### Selecting from crystals that contain silicon by volume per atom

We search 10 crystals that contain silicon for a volume per atom of 31.49 Å³, within 0.50 Å³, with one PBEsol calculation in SIESTA 5.4.2 per candidate. The table gives the known mean atomic mass of each candidate.

```
candidate  structure  mean atomic mass (u)
Ni7PtSi8          Cm                 51.91
CdAu2SiS4      I-42m                 82.83
Si2GeSnO8       Immm                 31.29
Si4GeSnC2         Pm                 40.96
NbMoSiC          R3m                 57.24
SiGe2C         P-4m2                 46.34
LiSiBO4          I-4                 15.69
SiGe3Pb4          Pm                134.35
CoNiPdSi6       Imm2                 43.62
Si4GeC3         P3m1                 27.63
```

Earlier results for crystals that contain silicon show that those with a higher mean atomic mass mostly have a larger volume per atom, which guides the choice.

The first candidate, CdAu2SiS4, gives 21.62 Å³. Too low. The next candidate has a higher mean atomic mass: SiGe3Pb4, at 134.35 u, gives 31.37 Å³. This crystal matches the target of 31.49 Å³ within tolerance and is the one sought, found after two runs.